Calculations with BEEF-vdW in VASP 6.6.1 are used to determine the biaxial strain in the (11-20) plane at which ZnSnO3 (R3c) reaches a minimum direct gap of 0.963 eV, allowing a deviation of 0.010 eV. Calculations are available only at -0.75, 0, +0.75 and +1.5 %, so the answer can be given only in terms of these settings.

The search begins at −0.75 %, where the calculation yields 1.176 eV. With the first run at one end of the range producing a value that was too high, only settings lying on one side were left to examine. Of these, 0 % came next, and the result was 1.130 eV. Continuing in the same direction, since the last step did not go far enough, the next run at +0.75 % gives 1.044 eV. The last two runs, joined by a straight line, suggest that the target lies at about +1.46 %. The next run therefore uses +1.5 %, the nearest setting available, and gives 0.958 eV. The result is thus within the tolerance, which concludes the search after four runs.